Calculations with r2SCAN+D3(BJ) in the unnamed plane-wave code are used to find the pressure at which PH20C20S12O4F6 (P-1) has a lattice parameter c of 15.878 Å. A deviation of up to 0.010 Å is accepted. Only 0, 1.5, 3 and 6 GPa are possible as settings for the runs.

At 3 GPa, the first value is 15.731 Å. The current result is too low, and pressure usually shortens the lattice parameters. The search therefore continues with 0 GPa, which gives 15.880 Å. With 15.880 Å at 0 GPa, the target of 15.878 Å is met. In total, two runs were made. If one interpolates between the runs, exactly 15.878 Å falls at about 0.04 GPa.